## Finding the biaxial strain in the (001) plane at which WO3 (ReO3 type) reaches a target volume per atom

At which biaxial strain in the (001) plane does the volume per atom of WO3 (ReO3 type) reach 13.60 Å³, within 0.05 Å³? We answer this with PBE calculations in VASP. We can only run the calculation at -2, -1, 0, +1 and +2 %. No other settings are available.

We start at 0 %. The result is 14.09 Å³.

So far the result is too high. Because stretching a crystal usually gives it more volume, the next setting is −2 %. It gives 13.58 Å³.

This is close enough to 13.60 Å³. The search ends after two runs.